Which of 15 crystals that contain oxygen comes to an effective electron mass of 0.70 mₑ, give or take 0.05 mₑ? To find out, r2SCAN calculations in the unnamed code are run for one candidate at a time. Earlier calculations give the minimum direct gap of each candidate, as listed in the table below.

```
candidate         structure  minimum direct gap (eV)
ZnO                  P6_3mc                    1.147
K2BiSbO4                 C2                    2.095
La2ScGaO6              C2/m                    4.741
SrZrAl2O6               R32                    3.997
BaTi2PbO6              Pmm2                    2.422
Cs2BiSbO4                C2                    2.667
SrPbO3               I4/mcm                    0.404
SrSc2HfO6            P4/mmm                    2.128
KTaO3      cubic perovskite                    3.265
HfO2               P4_2/nmc                    5.335
K2TaNbO6                 Cm                    2.836
La2ScInO6              C2/m                    4.884
Hf3TiO8                Cmmm                    2.059
Ag2BiSbO4                C2                    1.349
BaSiO3     cubic perovskite                    2.304
```

Among crystals that contain oxygen, a larger minimum direct gap has generally gone together with a larger effective electron mass in earlier results, which helps to decide which candidate to try. The crystal K2BiSbO4 comes first, and its effective electron mass turns out to be 0.61 mₑ. The value is too low, which points to a larger minimum direct gap. The next choice, BaTi2PbO6 at 2.422 eV, yields 0.87 mₑ. Following a straight line through the last two results, the target should lie at a minimum direct gap of about 2.208 eV. The nearest candidate still available is SrSc2HfO6, with 2.128 eV, and it gives 0.70 mₑ. The result lies within the allowed deviation from the target, and this crystal ends the search.